## Which of the crystals that contain silicon has the wanted minimum direct gap

Among 12 crystals that contain silicon, the question is which has a minimum direct gap of 3.509 eV, within 0.100 eV. To answer it, candidates are calculated in turn with revTPSS in VASP. The crystal structures were relaxed beforehand with PBEsol, a different method from the one used for the values here. Before the search begins, the mean atomic mass is already available for every candidate, as shown below.

\begin{tabular}{lr}
\hline
candidate & mean atomic mass (u) \\
\hline
MgSiP2 (Pna2\_1) & 29 \\
SiC (wurtzite) & 20 \\
Si2GeSnO8 (Immm) & 31 \\
SiO2 (P6\_222) & 20 \\
Si9Ge (I-4m2) & 33 \\
TiSiO4 (Ima2) & 23 \\
Si3N4 (P6\_3/m) & 20 \\
Si3SnO8 (P3m1) & 28 \\
SiGeSn2O8 (Pm) & 39 \\
SiSnC2 (P3m1) & 43 \\
Hf2Si3C5 (R3m) & 50 \\
SiGe2SnO8 (Pm) & 35 \\
\hline
\end{tabular}

For crystals that contain silicon, previous results suggest a simple guide: where the mean atomic mass is higher, the minimum direct gap is mostly smaller. The candidates are picked with this in mind.

1. The search starts with Hf2Si3C5, which gives 1.183 eV.
2. The result falls short, and the next choice is SiGeSn2O8, whose mean atomic mass of 39 u is lower. It yields 1.689 eV.
3. Since the result lies below the target, we turn to a crystal with a lower mean atomic mass. This is Si3SnO8, at 28 u, and it gives 3.472 eV.

With this result the search is complete, and this is the crystal that was looked for.